A search among films that contain aluminium for a given ionisation energy: progress report

This search covers 9 films that contain aluminium. The aim is an ionisation energy of 4.29 eV, with a tolerance of 0.08 eV, and the ionisation energy is computed with RPBE in GPAW 26.7.0 for one candidate at a time. Before these calculations, the structures had already been relaxed with PBEsol.

We start from the band gap of each candidate, which earlier calculations provide:

| candidate | crystal structure | film | band gap (eV) |
|---|---|---|---|
| Al2Ga4BiSbP4(11-20) | – | 8 Å, Bi at the surface | 0.91 |
| Al3InO6(100) | – | 12 Å, In at the surface | 3.23 |
| Sc2Al5Ga3N10(11-20) | – | 8 Å, Sc at the surface | 2.31 |
| AlAs(11-20) | wurtzite | 6.0 Å | 1.02 |
| AlFeF5(100) | Immm | 3.6 Å | 0.71 |
| Al3BiAs2(100) | I-4m2 | 8.3 Å | 0.45 |
| AlGa2SbP2(11-20) | – | 8 Å, Sb at the surface | 0.95 |
| Al3GaO6(100) | – | 12 Å, Ga at the surface | 3.83 |
| InAlN2(110) | P4/mmm | 8.8 Å | 0.56 |

Among films that contain aluminium, a larger band gap has mostly gone together with a higher ionisation energy in earlier results. That trend helps decide which candidate to try next.

Our first calculation was for AlAs(11-20). Its ionisation energy is 5.24 eV. Too high. We therefore moved to a smaller band gap and took Al3BiAs2(100), with 0.45 eV. It yields 4.31 eV. With this value inside the tolerance, the search is complete and this crystal is the answer.